Sought here is the biaxial strain in the (001) plane at which ZnS (zinc blende) attains a volume per atom of 19.079 Å³, within 0.020 Å³, as calculated with PBEsol in VASP 6.6.1. For this search, the permitted settings are -1, 0, +1 and +2 % and no others.

At 0 %, the first run gives 19.236 Å³.
It is known that stretching a crystal usually gives it more volume. As the current value is too high, the next setting is -1 %, and it gives 19.079 Å³.
The target of 19.079 Å³ is met within the tolerance, and no further runs are needed.